Of 17 crystals that contain tin, I want the one whose minimum direct gap is 2.152 eV, within 0.070 eV. Calculations with LDA in PySCF 2.15.1 are done for one candidate at a time. Before these calculations, all structures were relaxed with r2SCAN.

The following table gives the known mean atomic mass for every candidate.

<table>
<tr><th>candidate</th><th>structure</th><th>mean atomic mass (u)</th></tr>
<tr><td>SrSnO3</td><td>I4/mcm</td><td>50.87</td></tr>
<tr><td>Li2SnN2</td><td>P-3m1</td><td>32.12</td></tr>
<tr><td>SiSn3C4</td><td>P-43m</td><td>54.03</td></tr>
<tr><td>KYSn2O6</td><td>Amm2</td><td>46.14</td></tr>
<tr><td>K2SnI6</td><td>P4/mnc</td><td>106.48</td></tr>
<tr><td>Sn3N4</td><td>Fd-3m</td><td>58.88</td></tr>
<tr><td>HfSn3O8</td><td>Cmmm</td><td>55.22</td></tr>
<tr><td>Si3Sn</td><td>Pmn2_1</td><td>50.74</td></tr>
<tr><td>Ge4Sn3Te6Se</td><td>Cm</td><td>106.52</td></tr>
<tr><td>TiPdSn</td><td>half-Heusler</td><td>91.00</td></tr>
<tr><td>Ge2Sn2Te3Se</td><td>Cm</td><td>105.56</td></tr>
<tr><td>KSnI2Br</td><td>Amm2</td><td>98.30</td></tr>
<tr><td>ZnSnP2</td><td>P-4m2</td><td>61.51</td></tr>
<tr><td>SrSnO3</td><td>cubic perovskite</td><td>50.87</td></tr>
<tr><td>Ba2TiSnO6</td><td>Amm2</td><td>53.72</td></tr>
<tr><td>SnO2</td><td>P6_222</td><td>50.24</td></tr>
<tr><td>SiSn</td><td>Pnnm</td><td>73.40</td></tr>
</table>

The choice is guided by earlier results for crystals that contain tin. In these, crystals with a higher mean atomic mass mostly have a smaller minimum direct gap.

1. Starting with KSnI2Br, the minimum direct gap is 0.547 eV.
2. Too low, so I pick KYSn2O6, whose mean atomic mass is lower at 46.14 u. Its result is 1.867 eV.
3. A straight line through the last two results puts the target at a mean atomic mass of about 34.88 u. Of those left, Li2SnN2 comes nearest (32.12 u). It gives 2.141 eV.

That matches the target of 2.152 eV, and the search stops after three runs.